# Which of the films with (100) faces has the wanted ionisation energy

Among 12 films with (100) faces, one is wanted with an ionisation energy of 5.001 eV, give or take 0.100 eV. The ionisation energy comes from PBE calculations in GPAW, run for one candidate at a time.

Here are the candidates together with their band gap, as found in earlier calculations.

\begin{tabular}{lrrr}
\hline
candidate & crystal structure & film & band gap (eV) \\
\hline
CsPbBr3(100) & I4/mcm & 4.2 Å & 1.9 \\
Si2GeC(100) & Pmn2\_1 & 6.7 Å & 0.6 \\
BaClF(100) & P4/nmm & 6.6 Å & 4.7 \\
Ba3SrBi2(100) & Immm & 5.3 Å & 0.2 \\
HfTiO4(100) & P-42\_1m & 4.8 Å & 3.6 \\
Al2Ga2InSb5(100) & Imm2 & 4.5 Å & 1.2 \\
Cd3Se2S(100) & Imm2 & 8.6 Å & 1.5 \\
Zn4CdTe4S(100) & Imm2 & 8.7 Å & 1.8 \\
ZnCd2S3(100) & I-4m2 & 6.1 Å & 1.8 \\
YClO(100) & P4/nmm & 7.8 Å & 4.4 \\
MgTaNbO6(100) & P4\_2nm & 9.5 Å & 2.9 \\
In5AsP4(100) & Imm2 & 4.2 Å & 1.8 \\
\hline
\end{tabular}

Earlier results for films with (100) faces show that those with a larger band gap mostly have a higher ionisation energy, which helps guide the choice.

Starting with BaClF(100), the calculation gives 5.978 eV. To bring the value down, a crystal with a smaller band gap is needed. HfTiO4(100), with a band gap of 3.6 eV, gives 7.777 eV. HfTiO4(100) breaks the rule of thumb, moving away from the target. So the band gap is only a rough guide, and the search goes on from here. Since the result is above the target, a crystal with a smaller band gap comes next. Al2Ga2InSb5(100), at 1.2 eV, gives 4.955 eV. So this is the crystal in question, and the search stops after three runs.